# Which of the films with (100) faces has the wanted work function

Which of 11 films with (100) faces gives a work function of 4.741 eV? We accept results within 0.060 eV. Calculations use PBEsol in SIESTA, one candidate at a time. The mean nearest-neighbour distance of every candidate is already known from earlier calculations. Here they are.

| candidate | crystal structure | film | mean nearest-neighbour distance (Å) |
|---|---|---|---|
| Sn4Pb(100) | I-4m2 | 7.0 Å | 2.96 |
| Li4NiPdAs4(100) | C2/m | 12.6 Å | 2.53 |
| NiPt2Te2Se(100) | – | 8 Å, Se at the surface | 2.49 |
| Co4Ni(100) | C2/m | 10.6 Å | 2.39 |
| Ni2Cu3(100) | C2/m | 10.8 Å | 2.42 |
| TiCu(100) | P4/nmm | 9.4 Å | 2.53 |
| RuAsN(100) | Pmn2_1 | 5.7 Å | 1.93 |
| In2BAsP2(100) | I-4m2 | 5.7 Å | 2.31 |
| Ag3Sn(100) | Pmmn | 4.8 Å | 2.94 |
| ZrTiSi2(100) | Pmn2_1 | 3.7 Å | 2.52 |
| YPt(100) | Pnma | 10.4 Å | 2.83 |

We pick candidates using earlier results for films with (100) faces. In that group, a larger mean nearest-neighbour distance mostly means a smaller work function. The search begins with YPt(100), which gives 1.921 eV. The result is below the target. The next candidate should have a smaller mean nearest-neighbour distance. We take RuAsN(100), whose mean nearest-neighbour distance is 1.93 Å, and get 4.717 eV. This crystal meets the target of 4.741 eV within the tolerance. We stop here, after two runs.